Task: find the biaxial strain in the (0001) plane at which the band gap of ZnBeTeSe (P3m1) reaches 2.78 eV, within 0.01 eV. Each run calculates the band gap with PBE0@PBE in GPAW. All calculations use structures relaxed earlier with PBE. The available settings are -1.5, -0.75, 0, +0.75 and +1.5 %. Runs at other settings are not possible.

The search starts at +0.75 % with a result of 2.74 eV. To find the direction from a result that is too low, a second run is made at −0.75 %, giving 2.82 eV.

From a straight line through the last two results, the target lies near 0.00 %. At 0 %, the closest available setting, the result is 2.78 eV. This meets the target 2.78 eV within the tolerance. The search ends here, after three runs.